Reaching a target mean nearest-neighbour distance for TiO2 (I4_1/amd) by adjusting the strain along [100] under uniaxial stress

The target is a mean nearest-neighbour distance of 1.929 Å for TiO2 (I4_1/amd). A deviation of up to 0.001 Å is acceptable. We change the strain along [100] under uniaxial stress and calculate with PBEsol in GPAW 26.7.0. Only the following settings can be chosen for a run: -1.5, -1, -0.5 and 0 %.

Let us start with 0 %. The result is 1.932 Å.
The current value is too high. Here the physics helps, since stretching a crystal usually moves its atoms apart. The next setting is therefore -1 %. It gives 1.924 Å.
A straight line through the two latest points crosses the target at roughly -0.37 %. So we go to -0.5 %, the nearest setting. This gives 1.928 Å.
This result is within the tolerance. No more runs are needed.

The table below lists every run described above, in the order in which it was made.

| strain (%) | mean nearest-neighbour distance (Å) |
|---|---|
| 0 | 1.932 |
| -1 | 1.924 |
| -0.5 | 1.928 |